## Finding a target maximum zone-centre phonon frequency without LO shift among crystals that contain zirconium

Finding which of the 13 crystals that contain zirconium has a maximum zone-centre phonon frequency without LO shift of 805.7 cm⁻¹, within 20.0 cm⁻¹, meant calculating the candidates one after the other, which I did with PET-MAD-S 1.6 in UPET. For each candidate, the mean nearest-neighbour distance is known from earlier calculations. Here they are:

\begin{tabular}{lr}
\hline
candidate & mean nearest-neighbour distance (Å) \\
\hline
Zr3HfO8 (C222) & 2.07 \\
ZrNiSn (half-Heusler) & 2.65 \\
ZrHf3CN3 (Pmm2) & 2.27 \\
Zr3HfCN3 (R3m) & 2.28 \\
Zr3HfN4 (C2/m) & 2.27 \\
ZrTi2WC4 (I-4m2) & 2.19 \\
ZrAl (WC type) & 2.97 \\
ZrTiNb2N4 (I-4m2) & 2.18 \\
Zr4TiC5 (C2/m) & 2.29 \\
ZrNb3N4 (R-3m) & 2.22 \\
ZrHf2WC4 (C2/m) & 2.25 \\
ZrHfTi2N4 (Cm) & 2.16 \\
Zr3In (I4/mmm) & 3.09 \\
\hline
\end{tabular}

Among crystals that contain zirconium, a larger mean nearest-neighbour distance has mostly gone with a lower maximum zone-centre phonon frequency without LO shift in earlier results, which helped decide which candidate to try. To begin with I took ZrTiNb2N4, which gave 553.6 cm⁻¹. Being too low, the result pointed to a crystal with a smaller mean nearest-neighbour distance. That was Zr3HfO8, at 2.07 Å, with a result of 801.1 cm⁻¹. That makes this crystal the one being looked for, and the search stops here.